## Finding a crystal with a chosen density among crystals that contain iron

The question is which of 11 crystals that contain iron has a density of 9.33 g/cm³, within 0.40 g/cm³. The density is calculated with PBEsol in the unnamed code, one candidate at a time.

The table below gives the known mean atomic mass of each candidate.

```
candidate    structure  mean atomic mass (u)
Fe6Ni3Ir2Ru       Cmmm                  83.1
MnFeCoNi5       P4/mmm                  57.9
FeNiAu2         P4/mmm                 127.1
FeCoB             Fmmm                  41.9
Fe6Ge2B          P-62m                  54.6
MnFePt6         I4/mmm                 160.2
Fe4O3F5           Cmcm                  30.5
LiAlFe4Se8       F-43m                  63.5
FeCO3             R-3c                  23.2
FeGe2Te2Se          P1                  89.2
Fe3CoCuPd         Amm2                  66.1
```

Among crystals that contain iron, a higher mean atomic mass has mostly gone together with a higher density in earlier results, and we can use that to pick candidates.

The first candidate is LiAlFe4Se8, and its density comes out at 5.79 g/cm³. To bring the value up, the next candidate needs a higher mean atomic mass. That is Fe6Ni3Ir2Ru, with 83.1 u, which gives 11.75 g/cm³. Drawing a straight line through the last two points, the target sits near a mean atomic mass of 75.1 u. The closest remaining crystal is Fe3CoCuPd, at 66.1 u, which gives 9.33 g/cm³. So this crystal is the one, found after three runs.